Our question concerns Zr2Ni (I4/mcm): what pressure brings its density to 7.86 g/cm³, give or take 0.02 g/cm³? To find out, we run PBEsol calculations in Quantum ESPRESSO. Only 0, 2, 4 and 6 GPa are available as settings for the runs, and any answer must be chosen from among them.

Our first run is at 2 GPa, and it comes out at 7.65 g/cm³. Since the value is too low and pressure raises the density, there is no need to test settings on the other side. The next run, at 4 GPa, produces 7.76 g/cm³. The linear estimate based on the last two runs is about 5.8 GPa. Since 6 GPa is the nearest setting we have, we run there and find 7.87 g/cm³. This lies within the tolerance of the target, so the search ends here.